Setting the density of GaBAs2 (P-4m2) with the strain along [110] under uniaxial stress: a worked example

Here is our question. At which strain along [110] under uniaxial stress does the density of GaBAs2 (P-4m2) reach 5.43 g/cm³, within 0.01 g/cm³? We answer it with SCAN calculations in VASP. Keep in mind that only a few settings are available. They are -3.6, -2.4, -1.2 and 0 %.

At 0 %, the first calculation yields 5.36 g/cm³. The current value is too low. Here the physics helps, since stretching a crystal usually lowers its density. The next setting is therefore -2.4 %. It gives 5.42 g/cm³. This is within the tolerance. So the search stops here.